# Finding the right biaxial strain in the (0001) plane for a chosen strain normal to the plane in Te (P3_221)

For Te (P3_221), the aim is a strain normal to the plane of −1.73 %, within 0.20 %. The question is what biaxial strain in the (0001) plane gets there, and PBE+D4 calculations in CP2K answer it. Here the choice is restricted: a run can be set up at -2, -1, +1 and +2 %, but nowhere else.

The search opens at +1 %, with a result of −0.82 %. The result so far is too high, and physics points the way: a crystal that is stretched in a plane usually gets thinner across it. Moving accordingly to +2 % gives −1.63 %. That is within the tolerance, so the search ends after two runs.